Calculations with PBE in the unnamed code were run to find the pressure that brings the density of TiTa2Nb2N5 (R3m) to 10.600 g/cm³, within 0.020 g/cm³. Runs are restricted to 0, 4, 8 and 12 GPa, and no intermediate settings can be computed.

The search begins at 0 GPa, which gives 10.458 g/cm³.

It is known that pressure raises the density. As the current value is too low, the next setting is 4 GPa, and it gives 10.593 g/cm³. That is close enough to 10.600 g/cm³, so the search stops after two runs.